For Al2Cu (antifluorite), find the biaxial strain in the (001) plane that gives an in-plane stress of 2.213 GPa, within 0.500 GPa. Method PBE, program GPAW 26.7.0. The settings are limited to -3, -1.5, +1.5 and +3 %.

The first setting, −3 %, gives −5.353 GPa. The value is too low. Since more stretching needs more tensile stress, the next setting is +1.5 %, which gives 2.312 GPa. +1.5 % meets the target: 2.312 GPa, against 2.213 GPa, after two runs. Interpolated between the runs, the setting for exactly 2.213 GPa is about +1.44 %.